## The basal-plane phonon-limited electron mobility at 300 K as a search criterion across crystals that contain sulfur

Target: a basal-plane phonon-limited electron mobility at 300 K of 623.6 cm²/(V s), within 7.0 cm²/(V s). Candidates: 8 crystals that contain sulfur. Method: r2SCAN+D3(BJ) in VASP, one candidate per run. The mobility also draws on other calculations: HSE06 bands from VASP, and GGA electron–phonon couplings from Quantum ESPRESSO. The effective electron mass of the candidates, from earlier calculations, is listed below.

| candidate | structure | electron mass (mₑ) |
|---|---|---|
| Al2SeS | R3m | 0.50 |
| In2SeS | R3m | 0.15 |
| ZrHfS4 | P-3m1 | 0.78 |
| HfS2 | CdI2 type | 0.61 |
| GaS | R-3m | 0.51 |
| SnS2 | P6_3mc | 0.40 |
| Ga2SeS | R3m | 0.40 |
| WS2 | P6_3/mmc | 0.53 |

The choice follows a trend from earlier results for crystals that contain sulfur: where the effective electron mass is larger, the basal-plane phonon-limited electron mobility at 300 K is mostly lower.

1. A first calculation, for WS2, gives 212.8 cm²/(V s).
2. Since the value is too low, we try In2SeS. Its effective electron mass of 0.15 mₑ is smaller. The result is 624.8 cm²/(V s).

This crystal matches the target of 623.6 cm²/(V s). No further candidates are needed.